We ask at which strain along [1-100] under uniaxial stress the volume per atom of NbReSe2S2 (P-6m2) reaches 19.98 Å³, within 0.02 Å³. We answer this with rev-vdW-DF2 calculations in VASP 6.6.1. Calculations are available only at -2, -1, 0, +1 and +2 %.

At 0 %, the first calculation yields 19.82 Å³. The current result is too low. It is known that stretching a crystal usually gives it more volume. This points to +2 %, which yields 19.98 Å³. This agrees with the target within the tolerance, and the search ends.